At which biaxial strain in the (001) plane does the in-plane stress of PbTe (rock salt) reach 2.4 GPa, within 0.3 GPa? We answer this with LDA calculations in CP2K. Keep in mind that runs can be done at -2, -1, +1 and +2 % and nowhere in between.

At −2 %, the first result is −3.3 GPa. The value is too low. Since more stretching needs more tensile stress, the next setting to try is −1 %, which gives −1.5 GPa. A linear estimate from the last two runs points to about +1.2 %, so we run at +1 %, the closest setting, and get 1.3 GPa. A straight line through the last two runs reaches the target at about +1.8 %. The nearest available setting is +2 %, which gives 2.5 GPa. That is close enough to 2.4 GPa, so we stop.